**Choice of the biaxial strain in the (10-10) plane for a wanted in-plane stress in ScGaIn2O6 (R3)**

For ScGaIn2O6 (R3), an in-plane stress of -8.03 GPa is wanted, within 0.80 GPa. The biaxial strain in the (10-10) plane that gives it is found from PBEsol calculations in VASP. Runs are possible only at -3, -1.5, +1.5 and +3 %.

At +1.5 %, a first value of 3.78 GPa is obtained. -1.5 % is chosen next. The reason is that the current value is too high and more stretching needs more tensile stress. The run at -1.5 % gives -3.97 GPa.

From a linear estimate, the target is expected near -3.1 %. So -3 % is used, as the closest setting. The result is -8.01 GPa. The result is close enough to -8.03 GPa, and the search is complete.